We searched for the biaxial strain in the (0001) plane that brings the mean nearest-neighbour distance of Al4Se3S (P3m1) to 2.4161 Å within 0.0007 Å, using PBEsol+D3 in SIESTA 5.4.2. No setting other than -1.5, -1, -0.5 and 0 % can be run.

At 0 %, the starting value is 2.4208 Å.

The current value is too high. Stretching a crystal usually moves its atoms apart, so -1 % is the next choice, and it gives 2.4108 Å.

From a straight line through the last two runs, the estimate is -0.47 %. The run at -0.5 %, nearest to it, gives 2.4158 Å.

The result is within tolerance, which ends the search after three runs.